Which of 14 crystals of two elements has a minimum direct gap of 3.594 eV, within 0.200 eV? I calculate the minimum direct gap one candidate at a time with HSE12s in VASP. I used structures that had already been relaxed with r2SCAN.

For guidance, here is the mean atomic mass of each candidate, known beforehand.

\begin{tabular}{lrr}
\hline
candidate & structure & mean atomic mass (u) \\
\hline
Si2Sn & I4\_1/amd & 58.29 \\
LiO & P6\_3/mmc & 11.47 \\
InSb & wurtzite & 118.29 \\
Si7Ge9 & P3m1 & 53.14 \\
YP5 & P2\_1/m & 40.63 \\
InN & wurtzite & 64.41 \\
Si5Ge7 & Pm & 54.07 \\
CaF2 & fluorite & 26.02 \\
InSb & zinc blende & 118.29 \\
CaC2 & rutile & 21.37 \\
Si2Ge & I4\_1/amd & 42.93 \\
GaP & zinc blende & 50.35 \\
TiS2 & Fd-3m & 37.33 \\
PbO2 & Pbcn & 79.73 \\
\hline
\end{tabular}

Guide for the choice: in earlier results for crystals of two elements, crystals with a higher mean atomic mass have mostly had a smaller minimum direct gap.

The first candidate is GaP, and its minimum direct gap comes out as 2.925 eV. Too low. I pick YP5, with a lower mean atomic mass of 40.63 u, and get 1.305 eV. Against the rule of thumb, YP5 moved the value away from the target. The mean atomic mass does not decide everything. Since the value falls short, I move to a lower mean atomic mass and choose LiO (11.47 u). The result is 4.944 eV. A linear estimate places the target at about 22.29 u in mean atomic mass. Among the remaining crystals, CaC2 (21.37 u) is nearest. Its result is 3.576 eV. This crystal fits the requirement. Search complete.